Which of 17 crystals that contain selenium reaches an electronic permittivity of 4.5, within 0.1? To answer this, I computed the electronic permittivity of one candidate at a time with PBEsol in VASP.

Earlier calculations provide the minimum direct gap for each of the candidates. These values are collected in the table below.

```json
[
  {"candidate": "ZnAlGaSe4 (I-4)", "minimum direct gap (eV)": 1.88},
  {"candidate": "Y3BiSe2O4 (Amm2)", "minimum direct gap (eV)": 2.06},
  {"candidate": "Mg2ScSe3F (P-6m2)", "minimum direct gap (eV)": 1.50},
  {"candidate": "CaZn2SeS2 (Imm2)", "minimum direct gap (eV)": 1.80},
  {"candidate": "MgZnTeSe (P3m1)", "minimum direct gap (eV)": 1.59},
  {"candidate": "TiSeS (I2_12_12_1)", "minimum direct gap (eV)": 1.43},
  {"candidate": "Zn2BeSe2S (Imm2)", "minimum direct gap (eV)": 2.00},
  {"candidate": "MgSe (rock salt)", "minimum direct gap (eV)": 2.51},
  {"candidate": "Be2TeSe (I-42d)", "minimum direct gap (eV)": 2.04},
  {"candidate": "Zn4Se3S (P-43m)", "minimum direct gap (eV)": 1.40},
  {"candidate": "Ca3SeS2 (P-3m1)", "minimum direct gap (eV)": 2.73},
  {"candidate": "Y2SeO2 (P-3m1)", "minimum direct gap (eV)": 2.37},
  {"candidate": "Mg5CdSe6 (P3m1)", "minimum direct gap (eV)": 1.74},
  {"candidate": "Mg3Se2S (Cmc2_1)", "minimum direct gap (eV)": 2.73},
  {"candidate": "ZnBe3SeS3 (R3m)", "minimum direct gap (eV)": 2.61},
  {"candidate": "Ca2CdSe2F2 (P-4m2)", "minimum direct gap (eV)": 1.97},
  {"candidate": "MgSe (wurtzite)", "minimum direct gap (eV)": 2.52}
]
```

Among crystals that contain selenium, a larger minimum direct gap has in earlier calculations mostly gone together with a lower electronic permittivity, and I relied on this to choose the next candidate. The search opened with MgZnTeSe, which yielded 6.6. Since the result is above the target, the next candidate was Y2SeO2, with a larger minimum direct gap of 2.37 eV. This gave 5.7. This is too high, so I turned to a crystal with a larger minimum direct gap: Mg3Se2S, whose minimum direct gap is 2.73 eV. It gave 4.5. With this result inside the tolerance, I identified this crystal as the one sought.